We want to know at which share of Ga replaced by Al the volume per atom of GaPO4 (P3_121) comes to 13.722 Å³, give or take 0.005 Å³. The calculations were done with SevenNet-0 in SevenNet. Keep in mind that we can run it at 0, 33.3, 66.7 and 100 %, and at no other setting.

At 0 %, the first calculation gave 13.666 Å³.

Next comes 66.7 %, with a result of 13.725 Å³. The reason for this choice is that the first run, at an end of the available settings, gave a value that was too low, which leaves only one side open.

This result is close enough to 13.722 Å³, so no further runs are needed. The search took two runs in total.

An interpolation between the runs suggests that exactly 13.722 Å³ would be reached near 63.3 %.